**Searching crystals that contain aluminium for a target maximum zone-centre phonon frequency without LO shift**

The aim is to find, among 15 crystals that contain aluminium, a crystal whose maximum zone-centre phonon frequency without LO shift is 344.30 cm⁻¹ within 10.00 cm⁻¹. We use WC in GPAW and calculate one candidate at a time.

The table below lists the volume per atom of each candidate, taken from earlier calculations.

```
candidate           volume per atom (Å³)
AlGaB2As4 (P-42m)                  18.01
AlP (zinc blende)                  20.50
AlAs (zinc blende)                 22.94
BaAlGe (P-6m2)                     27.72
LaAlGa (P-6m2)                     23.98
Al3P2N (P3m1)                      16.88
LiAlS2 (P3m1)                      19.64
AlP (wurtzite)                     20.50
Al3AsP2 (P3m1)                     21.27
AlIn3As4 (P-43m)                   26.64
AlGaBiSb (P3m1)                    30.23
AlInSbAs (Pmm2)                    28.32
Al4As3P (Amm2)                     22.29
AlInAsP (Pmm2)                     23.98
LiAl2Ni (Heusler)                  12.54
```

For crystals that contain aluminium, earlier results suggest that as the volume per atom rises, the maximum zone-centre phonon frequency without LO shift tends to fall. That helps in choosing which candidate to try.

The first candidate is AlP (wurtzite), and its maximum zone-centre phonon frequency without LO shift comes out as 433.21 cm⁻¹.

Too high, so we pick a larger volume per atom. For LaAlGa, with 23.98 Å³, we get 329.72 cm⁻¹.

The result is below the target. Next is AlAs, with a smaller volume per atom of 22.94 Å³, which gives 353.86 cm⁻¹.

So this is the crystal that matches the target of 344.30 cm⁻¹, and the search ends.